Crystals of space group Pmm2 that contain phosphorus: search by volume per atom

We search 8 crystals of space group Pmm2 that contain phosphorus for a volume per atom of 25.590 Å³ within 0.300 Å³, running r2SCAN in VASP 6.6.1 for one candidate after another.

For all candidates, the mean atomic mass is known in advance:

| candidate | mean atomic mass (u) |
|---|---|
| GaIn3Sb3P | 101.3 |
| AlGa3P3N | 42.9 |
| Na4P3C4N | 20.6 |
| MgCoPI | 60.3 |
| Na2PC2N | 19.2 |
| TaVMo2P4 | 68.5 |
| Ga2SbP | 73.0 |
| Ga2InSbAsP | 80.3 |

Among crystals of space group Pmm2 that contain phosphorus, a higher mean atomic mass has mostly gone with a larger volume per atom in earlier results. The search uses this to pick candidates.

The first candidate is Na2PC2N, with a volume per atom of 19.462 Å³.

The value falls short. MgCoPI, with a higher mean atomic mass of 60.3 u, is tried next and gives 25.769 Å³.

It is the crystal that was looked for, found after two runs.